Tuning the effective hole mass of LuAlO3 (Imma) by shear strain between [100] and [010]

At which shear strain between [100] and [010] does the effective hole mass of LuAlO3 (Imma) reach 1.07 mₑ, within 0.01 mₑ? PBEsol calculations in CP2K are used to find out. Runs are restricted to 0, +1.5, +3 and +4.5 %, with no intermediate settings possible.

A first calculation at 0 % returns 1.13 mₑ. Too high a value from the first run, made at the outermost setting, leaves one side to search. Running +1.5 % next yields 1.11 mₑ. A straight line through the last two runs reaches the target at about +4.5 %. The nearest available setting is +4.5 %, which gives 1.02 mₑ. By a linear estimate, the target lies at about +2.8 %. The next run uses +3 %, the nearest available, and gives 1.06 mₑ. That matches the target of 1.07 mₑ within the tolerance, and the search stops here.